Using SevenNet 0.13.0 with SevenNet-l3i5, we screen 10 crystals of space group I4_1md one by one for a mean nearest-neighbour distance of 3.103 Å within 0.040 Å. The table gives the known mean atomic mass of every candidate.

```
candidate,mean atomic mass (u)
HfNbO4,55.9
InIrO4,61.8
ZrHfO4,55.6
LaInSb,125.2
HfSiO4,45.1
MgZnF4,27.6
WMoN,97.9
LaAlGe,79.5
SnSiO4,35.1
WSnO4,61.1
```

For crystals of space group I4_1md, earlier results link a higher mean atomic mass mostly to a larger mean nearest-neighbour distance. This guides the selection.

1. For InIrO4, the first candidate, the mean nearest-neighbour distance is 1.982 Å.
2. The value is too low. LaInSb, with a higher mean atomic mass (125.2 u), gives 3.078 Å.

This crystal fulfils the requirement, and the search is complete after two runs.